Finding the pressure at which Pd (fcc) reaches a target change in volume per atom

I looked for the pressure that brings the change in volume per atom of Pd (fcc) to -0.930 %, within 0.100 %, using PBEsol in VASP and trying one setting after another. The settings open to us are 2, 4, 6 and 8 GPa, and no other values can be run.

To begin with I tried 4 GPa, which gave -1.846 %. It was too low, and without a second point I had no idea which way to go, so I ran 6 GPa as well, giving -2.693 %.

From a linear estimate based on the last two runs, the target should lie near 1.8 GPa, so I went to the nearest available setting, 2 GPa, and got -0.950 %. Since this lies within the tolerance, the search was complete after three runs.